Screening point defects in crystals that contain tungsten for a chosen substitution energy

We are looking among 13 point defects in crystals that contain tungsten for one with a substitution energy of 3.85 eV, give or take 0.20 eV. Each candidate is calculated separately with r2SCAN+D3(BJ) in VASP.

Earlier calculations give the change in volume per atom of each candidate. The table below lists them.

| candidate | crystal structure | defect | change in volume (%) |
|---|---|---|---|
| WMoTe2Se2 | P3m1 | Nb-doped, cell of 24 atoms | 0.43 |
| WMoSe4 | P-6m2 | Ta-doped, cell of 24 atoms | 0.59 |
| NbReW2S8 | Pmm2 | Mo-doped, cell of 24 atoms | -0.12 |
| WMoTe2SeS | Cm | Sn-doped, cell of 24 atoms | 2.53 |
| W2Mo2TeS7 | P3m1 | N-doped, cell of 36 atoms | -1.07 |
| VWTe2S2 | P-6m2 | Sb-doped, cell of 24 atoms | 3.68 |
| WTeS | P3m1 | As-doped, cell of 36 atoms | -1.37 |
| ReW2MoSe8 | Pmm2 | Cl-doped, cell of 24 atoms | -1.24 |
| WMo3Se2S6 | Cm | Bi-doped, cell of 24 atoms | 5.40 |
| W3MoS8 | P-6m2 | Cl-doped, cell of 36 atoms | -0.10 |
| W2Te2SeS | P3m1 | Cl-doped, cell of 24 atoms | 1.10 |
| TaWS4 | P-3m1 | N-doped, cell of 36 atoms | -0.57 |
| WMoSe2S2 | P3m1 | Sb-doped, cell of 24 atoms | 1.23 |

Among point defects in crystals that contain tungsten, a larger change in volume per atom has mostly gone with a higher substitution energy in earlier results. That guides which candidate we try.

Starting with Cl-doped ReW2MoSe8, we get 0.94 eV. Below the target, so a larger change in volume per atom is next: Sb-doped WMoSe2S2 with 1.23 %. Result: 2.12 eV. The linear estimate from the last two results is a change in volume per atom of about 4.85 %. Of those left, Bi-doped WMo3Se2S6 is nearest at 5.40 %: 6.45 eV. Fit a straight line to the last two results and the target falls at a change in volume per atom of roughly 2.90 %. We take Sn-doped WMoTe2SeS, with 2.53 %, and get 3.75 eV. That is close enough to 3.85 eV. This crystal is the answer, and the search took four runs.